Finding the pressure at which Nb2Pb4O9 (P-3m1) reaches a chosen band gap

Using GPAW with PBE0@PBE, several runs were made to find the pressure at which Nb2Pb4O9 (P-3m1) has a band gap of 3.5 eV, allowing a difference of 0.1 eV. The crystal structures used here had been relaxed beforehand with a different method, r2SCAN. It should be kept in mind that runs are possible only at 0, 2, 4 and 8 GPa.

At 0 GPa, the first calculation gives 4.2 eV. Since the first result was too high and it came from the setting at the very end of the range, the search had to move in the only direction left. This led to 2 GPa, which gave 4.0 eV. From the last two runs, a straight line would reach the target near 7.0 GPa. Since the nearest available setting is 8 GPa, the next run uses it and gives 3.5 eV. This result is close enough to the target of 3.5 eV, and the search stops after three runs.